### Selection of crystals of space group P4/nbm by bulk modulus

The question was which of 9 crystals of space group P4/nbm had a bulk modulus of 217.94 GPa, within 7.00 GPa. It was answered by MACE-MPA-0 calculations in MACE, one candidate after another.

Before the search, the volume per atom of each candidate was already known from earlier calculations:

```
candidate  volume per atom (Å³)
LaIn6                     27.90
PtGe4                     18.62
HfGeO4                    10.40
CsErS4                    25.72
ZrGeO4                    10.74
CsErSe4                   29.65
LaAl6                     20.42
NiBi4                     27.72
LaSi6                     18.21
```

The choice of the next candidate was guided by earlier results for crystals of space group P4/nbm: in these, a larger volume per atom was mostly found together with a lower bulk modulus. The search started from LaIn6, which gave 46.35 GPa. The result was below the target, and the next candidate was chosen with a smaller volume per atom. This was HfGeO4 (10.40 Å³), which gave 229.60 GPa. From the last two results, a straight line pointed to a volume per atom of about 11.51 Å³. The remaining crystal closest to this was ZrGeO4, with 10.74 Å³. Its result was 219.16 GPa. This was the crystal that had been looked for, and the search ended after three runs.